# Screening of crystals of space group P3m1 for minimum direct gap

Which of 10 crystals of space group P3m1 has a minimum direct gap of 0.916 eV, within 0.050 eV? To answer this, the minimum direct gap is calculated for one candidate at a time with LDA in FLEUR. For the relaxation of the structures, which was done first, PBE was used.

Known values of the mean atomic mass for all candidates appear in the table below.

```json
[
  {"candidate": "Mg2PBr", "mean atomic mass (u)": 40},
  {"candidate": "MgCdSeS", "mean atomic mass (u)": 62},
  {"candidate": "Mg2PI", "mean atomic mass (u)": 52},
  {"candidate": "Mg2PCl", "mean atomic mass (u)": 29},
  {"candidate": "TiSiC2", "mean atomic mass (u)": 25},
  {"candidate": "SrGaGeH", "mean atomic mass (u)": 58},
  {"candidate": "YAlP2", "mean atomic mass (u)": 44},
  {"candidate": "Zn3Te2Se", "mean atomic mass (u)": 88},
  {"candidate": "MgCd2Te2Se", "mean atomic mass (u)": 97},
  {"candidate": "ZnCd2S3", "mean atomic mass (u)": 64}
]
```

Earlier results for crystals of space group P3m1 show that those with a higher mean atomic mass mostly have a smaller minimum direct gap, and this guides the choice.

The search starts with YAlP2, whose minimum direct gap is found to be 1.509 eV. The value is above the target. Moving to a higher mean atomic mass, the search turns to ZnCd2S3 (64 u), which gives 0.909 eV. The result matches the target of 0.916 eV within the tolerance, so this is the crystal that was looked for.